Question: which share of S replaced by Bi gives NbMoSe2S2 (P-6m2) a lattice parameter c of 13.0268 Å, within 0.0100 Å? It is answered by runs with r2SCAN+D3(BJ)-ATM in the unnamed code. Only the following settings are available: 0, 5.56, 12.5 and 25 %.

To begin, 5.56 % is tried, giving 12.7627 Å. Too low so far. A second run at 0 %, needed to see the direction, gives 12.7318 Å. The value moved away from the target. Going the other way, to 25 %, gives 13.0234 Å. This is within the tolerance, so the search ends here.